Question: which of the 11 crystals of space group P4/nmm reaches a maximum zone-centre phonon frequency without LO shift of 142.57 cm⁻¹, within 4.00 cm⁻¹? It is answered by calculating one candidate at a time with PBEsol in VASP.

For all candidates, the mean atomic mass is given below:

```
candidate    mean atomic mass (u)
KMgSb                       61.72
InAuSn                     143.50
CsCuCl2                     66.84
TiSi                        37.98
BaCuSF                      62.98
NaZnAs                      54.43
SrZnSbF                     73.44
NaTiAs                      48.59
NaMgBi                      85.42
KNaSe                       47.02
Na2GaH4ClO4                 18.27
```

To choose the next candidate, use the trend seen earlier for crystals of space group P4/nmm: those with a higher mean atomic mass mostly have a lower maximum zone-centre phonon frequency without LO shift. The first candidate is Na2GaH4ClO4, with a maximum zone-centre phonon frequency without LO shift of 3498.55 cm⁻¹. To bring the value down, NaMgBi is taken next, since its mean atomic mass is higher (85.42 u). The result is 261.04 cm⁻¹. Since the value is too high, the search moves to a higher mean atomic mass. The choice is InAuSn (143.50 u), which gives 143.85 cm⁻¹. Match found. The search is complete after three runs.